**Point defects in crystals that contain antimony: selection by maximum gap near the Fermi level**

Among 12 point defects in crystals that contain antimony, one is sought whose maximum gap near the Fermi level equals 0.37 eV within 0.03 eV. Each candidate is calculated in turn with PBEsol in Quantum ESPRESSO 7.5.

From earlier calculations, the distance to the site's neighbours is known for every candidate. The values are shown below.

| candidate | crystal structure | defect | mean distance to neighbours (Å) |
|---|---|---|---|
| Ag3SbS3 | R3c | Bi-doped, cell of 28 atoms | 2.616 |
| Ti2AlNi2Sb | R3m | Y-doped, cell of 24 atoms | 2.828 |
| Sb2TeSe2 | – | 25% Si, sheet | 2.666 |
| GeSb2Te4 | – | 25% Si, sheet | 2.857 |
| Al3SbAs2 | P3m1 | Te-doped, cell of 24 atoms | 2.704 |
| Sr2GaSbO6 | P4/mbm | Pb-doped, cell of 40 atoms | 2.138 |
| LiZn3SbO6 | R-3c | Pt-doped, cell of 44 atoms | 2.410 |
| Ta3SbO10 | Pmm2 | 5% F | 2.034 |
| AlSb | Cmc2_1 | Pb-doped, +0.5% biaxial strain in the (11-20) plane, cell of 32 atoms | 2.942 |
| SbAsO4 | – | Cl-doped, sheet, cell of 24 atoms | 2.450 |
| Al2GaSb3 | P3m1 | Hg-doped, cell of 36 atoms | 2.756 |
| Na3Sb | P6_3/mmc | Sr-doped, cell of 24 atoms | 3.503 |

Earlier results for point defects in crystals that contain antimony show that those with a larger distance to the site's neighbours mostly have a smaller maximum gap near the Fermi level. This guides the choice of candidates.

The first calculation is made for Pt-doped LiZn3SbO6 and yields 1.04 eV. The value exceeds the target. The next choice is Pb-doped AlSb, which has a larger distance to the site's neighbours of 2.942 Å, and the calculation gives 0.38 eV. This crystal meets the target of 0.37 eV within the tolerance, and the search ends after two runs.